### Finding a crystal with a given maximum gap near the Fermi level among boron-doped crystals

The question was which of 11 boron-doped crystals came to a maximum gap near the Fermi level of 4.729 eV, within 0.200 eV. Candidates were calculated one after the other with r2SCAN in the unnamed plane-wave code. Known from previous calculations, the distance to the site's neighbours of the candidates was as follows.

```
candidate  crystal structure                     defect  mean distance to neighbours (Å)
Si7Ge                     Pm  B-doped, cell of 32 atoms                           2.0842
ZrSiO4              I4_1/amd  B-doped, cell of 48 atoms                           1.4808
ZnGeAs2                I-42d  B-doped, cell of 32 atoms                           2.1395
GaP              zinc blende  B-doped, cell of 54 atoms                           2.0850
GeS2                    Fdd2  B-doped, cell of 36 atoms                           1.9267
Y2Si2O7                 C2/m  B-doped, cell of 33 atoms                           1.4881
MgGeN2                Pna2_1  B-doped, cell of 32 atoms                           1.6204
ZrSiC2                  P3m1  B-doped, cell of 48 atoms                           2.0593
Mg2ZnCdO4               Pmm2  B-doped, cell of 32 atoms                           1.8832
ZnSnP2                 I-42d  B-doped, cell of 40 atoms                           2.0552
SiN2                    Pa-3  B-doped, cell of 48 atoms                           1.8570
```

Previous results for boron-doped crystals had shown that the maximum gap near the Fermi level was mostly smaller where the distance to the site's neighbours was larger. This was used to pick candidates.

A first calculation on B-doped ZnGeAs2 gave a maximum gap near the Fermi level of 0.826 eV. Result too low. Moved to a smaller distance to the site's neighbours with B-doped MgGeN2 (1.6204 Å): 2.931 eV. Below target, so the search went to B-doped ZrSiO4, whose distance to the site's neighbours of 1.4808 Å is smaller. Result: 4.699 eV. That matched the target of 4.729 eV within the tolerance, and the search among crystals stopped here.